The search covers 11 films that contain selenium and seeks an ionisation energy of 4.94 eV, within 0.06 eV. The ionisation energy of each candidate is calculated separately with r2SCAN in VASP. Structural relaxation preceded these calculations and was performed with PBEsol.

Earlier calculations give the band gap of each candidate, listed in the following table.

```
candidate	crystal structure	film	band gap (eV)
Sn2SeS(100)	Pmn2_1	4.1 Å	1.109
Zn3CdHgSe5(100)	Imm2	8.2 Å	1.573
Ge2SnTe2Se(010)	Cm	6.3 Å	0.533
MgCd4Te3Se2(100)	I-4m2	6.7 Å	1.774
GeSe2(110)	I-42d	8.2 Å	1.748
Cu2GeSe3(010)	Cc	17.6 Å	0.213
MgZnSe2(11-20)	–	10 Å, Se at the surface	2.890
PbSe(110)	rock salt	10.8 Å	0.206
TeSe5(100)	C2	5.3 Å	0.560
Ge3TeSeS(010)	Cm	4.0 Å	1.182
SnPbSeS(11-20)	P3m1	6.2 Å	0.909
```

For films that contain selenium, earlier results indicate that the band gap and the ionisation energy mostly rise together: a larger band gap tends to accompany a higher ionisation energy. The choice of candidates follows this.

For MgCd4Te3Se2(100), the first candidate, the calculation gives 5.44 eV. Because the result is too high, Sn2SeS(100) is calculated next. Its band gap of 1.109 eV is smaller, and it yields 5.03 eV. From a linear estimate, the target corresponds to a band gap of about 0.963 eV. The search continues with SnPbSeS(11-20), whose band gap of 0.909 eV is nearest, and obtains 4.94 eV. This crystal matches the target 4.94 eV, so the search stops here after three runs.